**A search among crystals of space group R3m that contain tin for a chosen minimum direct gap**

The question was which of 13 crystals of space group R3m that contain tin has a minimum direct gap of 0.85 eV, within 0.10 eV. The minimum direct gap had to be calculated with PBEsol in VASP 6.6.1 for one candidate at a time. From earlier calculations, the volume per atom of every candidate is already known. The values are as follows.

```
candidate,volume per atom (Å³)
Ge4Sn3Te3Se4,25.57
CaSnO3,13.31
Sn4TeS7,24.32
GeSnN2,16.47
YNbNi2Sn2,18.99
Sc2Ni2SnTe,18.48
Ca2TiSnO6,12.38
SnPb4Te4Se,31.91
SrSnNCl,22.07
GeSn4Te4Se,29.14
ZrHfSn2O6,14.27
Mg2SnPb2S5,22.03
BaSnNCl,24.04
```

The search was guided by a trend seen in earlier results for crystals of space group R3m that contain tin, namely that a larger volume per atom mostly comes with a smaller minimum direct gap.

The first candidate was SnPb4Te4Se, for which the minimum direct gap came out as 0.39 eV. The result being too low, the next candidate was Ge4Sn3Te3Se4, which has a smaller volume per atom (25.57 Å³). It gave 0.22 eV. Against the rule of thumb, Ge4Sn3Te3Se4 took the value away from the target, which shows that the volume per atom is not all that counts. The search continued from there. To bring the value up, the next crystal needed a smaller volume per atom. I took Mg2SnPb2S5, with 22.03 Å³, and the result was 0.63 eV. On a straight line through the two latest results, the target corresponds to a volume per atom of about 20.13 Å³. Among the remaining crystals, YNbNi2Sn2 is closest at 18.99 Å³. It gave 0.78 eV. That result identifies the crystal I was looking for, and no further candidates were examined.